Here the candidates are 8 films with (10-11) faces, and the target is a surface energy of 1.1 J/m² within 0.1 J/m². We compute it with PET-OMAD-S in UPET for one crystal at a time. The mean nearest-neighbour distance of every candidate is already known from previous calculations. The values are collected here:

| candidate | crystal structure | film | mean nearest-neighbour distance (Å) |
|---|---|---|---|
| BaCd2Sb2(10-11) | P-3m1 | 3.7 Å | 2.91 |
| Y2C(10-11) | R-3m | 12.2 Å | 2.39 |
| SnSb2Te2S2(10-11) | R-3m | 10.6 Å | 2.68 |
| HfCu2P2(10-11) | P-3m1 | 8.6 Å | 2.32 |
| InAuSn(10-11) | R-3m | 8.0 Å | 2.74 |
| SrAl2Si2(10-11) | P-3m1 | 13.1 Å | 2.61 |
| SrMg2As2(10-11) | P-3m1 | 13.5 Å | 2.74 |
| Te(10-11) | P3_121 | 9.5 Å | 2.99 |

For films with (10-11) faces, earlier results suggest a simple rule: a larger mean nearest-neighbour distance usually means a lower surface energy. We let this rule steer the search. The first candidate is Te(10-11), and its surface energy comes out as 0.1 J/m². The result is below target, so SrAl2Si2(10-11), with a smaller mean nearest-neighbour distance of 2.61 Å, is next. It gives 1.0 J/m². That makes it the crystal we set out to find.